The question is at which thickness of a film with (11-20) faces the ionisation energy of GaAs (wurtzite) reaches 5.11 eV, within 0.02 eV. We answer it with PBE calculations in VASP. Only 4.1, 6.1, 8.1 and 10.1 Å are possible settings for a run here.

We start at 6.1 Å and get 5.31 eV. This is above the target, and one run is not enough to know which way to move. At 4.1 Å the result is 5.48 eV.

That step went the wrong way, so we try 8.1 Å, on the other side. It gives 5.18 eV. We moved toward the target but not far enough. The next run, at 10.1 Å, gives 5.10 eV. That lands within the tolerance around the target 5.11 eV, and we stop.

All the runs so far appear below, from first to last.

| thickness (Å) | ionisation energy (eV) |
|---|---|
| 6.1 | 5.31 |
| 4.1 | 5.48 |
| 8.1 | 5.18 |
| 10.1 | 5.10 |